Which of 11 crystals that contain zirconium has a minimum direct gap of 5.2 eV, within 0.2 eV? The minimum direct gap is calculated with HSE06 in VASP, one candidate at a time. The candidates are listed below together with their known mean atomic mass.

```
candidate           mean atomic mass (u)
Ba2ZrGeO6 (Fm-3m)                  53.45
SrZrO3 (Imma)                      45.37
ZrO2 (I4_1/amd)                    41.07
MgZrAlIr (F-43m)                   83.68
ZrSiO4 (F-43m)                     30.55
Ba3Zr2HfO9 (P-3m1)                 61.13
Ba3ZrTi2O9 (P-3m1)                 49.53
ZrSiO4 (I4_1/amd)                  30.55
Zr2SiGeO8 (I-4m2)                  34.26
MgZrTlIr (F-43m)                  128.03
ZrGeO4 (I4_1/a)                    37.98
```

In earlier results for crystals that contain zirconium, the mean atomic mass and the minimum direct gap mostly change in opposite directions: a higher mean atomic mass is accompanied by a smaller minimum direct gap. The choice of candidates follows this trend.

A first calculation is made for Ba2ZrGeO6, giving 5.7 eV.

Too high a value calls for a higher mean atomic mass, and Ba3Zr2HfO9, with 61.13 u, is calculated next, yielding 5.1 eV.

The crystal looked for is thus identified, its result matching the target of 5.2 eV.